In this search, the setting that changes is the share of Si replaced by Sb, and the goal is a distance to the site's neighbours of 2.4696 Å for Si3C (P-4m2), within 0.0020 Å. All runs use r2SCAN in VASP. The calculations can only be carried out at a fixed set of settings, namely 0, 3.33, 8.33 and 16.67 %.

The search opens at 3.33 %, with a result of 2.4658 Å. Since the result lies below the target and one run says nothing about the trend, a second run follows at 0 %. The result is 2.2668 Å. The result went in the wrong direction, so the search switches to the other side, at 8.33 %, which gives 2.4702 Å. This result is within the tolerance, which brings the search to an end. An interpolation between the runs suggests that the value would be exactly 2.4696 Å at about 7.65 %.